**Searching crystals of space group Cm for a wanted value of minimum direct gap**

The target was a minimum direct gap of 2.9 eV, with a tolerance of 0.1 eV, and the candidates were 11 crystals of space group Cm. Each run used GLLB-SC in GPAW and covered a single candidate. The structures used here had first been relaxed with a different method, rev-vdW-DF2. The table below listed the candidates with their mean atomic mass, which was known before the search began.

```
candidate    mean atomic mass (u)
Sn2BiSb3Te8                130.89
Ge8Se7S                     72.87
MgZn2SnO4                   42.22
Ge2BiSb3Se8                 96.52
Sn3PbO4                     78.42
GaB2PN2                     25.06
GePb7O8                    103.19
GeSn3O4                     61.59
Mg3GeO4                     26.19
Mo2Te3S                    101.13
WMoTe4                     131.70
```

The choice was guided by earlier results for crystals of space group Cm: among them, a higher mean atomic mass mostly came with a smaller minimum direct gap.

Starting with Sn2BiSb3Te8, we found a minimum direct gap of 0.4 eV. The value lay below the target, so the search moved to a lower mean atomic mass. For MgZn2SnO4, with 42.22 u, the calculation gave 3.1 eV. Since the last result was too high, a candidate with a higher mean atomic mass was taken. For Ge8Se7S (72.87 u), 1.6 eV was obtained. Since the value was below the target, the search moved to a lower mean atomic mass with GeSn3O4, at 61.59 u, which gave 2.9 eV. The value was close enough to 2.9 eV, and the search stopped with this crystal.